Target: a transverse speed of sound of 1.63 km/s, within 0.07 km/s. The candidates are 9 crystals of space group P4/mmm. We run PET-OMat-S calculations in UPET, one crystal after another. Earlier calculations cover the volume per atom of each candidate. The values are collected in this table.

<table>
<tr><th>candidate</th><th>volume per atom (Å³)</th></tr>
<tr><td>TaWC2</td><td>10.87</td></tr>
<tr><td>TaAl3Ni2</td><td>13.57</td></tr>
<tr><td>CoCuW2</td><td>13.61</td></tr>
<tr><td>Li5MoP2N</td><td>12.52</td></tr>
<tr><td>Ti5Al4Cu</td><td>15.84</td></tr>
<tr><td>NbPtSi2</td><td>14.83</td></tr>
<tr><td>Mn5Co4Pd</td><td>12.32</td></tr>
<tr><td>NaLaBiI</td><td>36.39</td></tr>
<tr><td>Zr2ZnPd</td><td>18.71</td></tr>
</table>

We pick candidates using earlier results for crystals of space group P4/mmm. In that group, a larger volume per atom mostly means a lower transverse speed of sound.

The search begins with CoCuW2, which gives 2.32 km/s. Too high. We move to a larger volume per atom and try Ti5Al4Cu (15.84 Å³). The result is 3.57 km/s. The rule of thumb fails for Ti5Al4Cu. Its result moved away from the target, so the volume per atom is not the whole story. Since the value is too high, we look for a larger volume per atom. NaLaBiI has 36.39 Å³. It gives 1.68 km/s. NaLaBiI meets the target with 1.68 km/s. The search took three runs.